Share of Zr replaced by Ti needed for a given density in YZr2Hf (Pmm2)

The question here is at which share of Zr replaced by Ti the density of YZr2Hf (Pmm2) reaches 7.172 g/cm³, within 0.030 g/cm³. It is answered with PBE calculations in VASP 6.6.1. For this question the available runs cover 0, 25, 50, 75 and 100 % only.

The first run, at 75 %, gives 6.998 g/cm³. Since the result is too low and one run cannot indicate the direction, 25 % is tried next, with the result 7.348 g/cm³. A straight line through the last two runs reaches the target at about 50 %. The nearest available setting is 50 %, which gives 7.181 g/cm³. The value is close enough to the target of 7.172 g/cm³, which ends the search after three runs.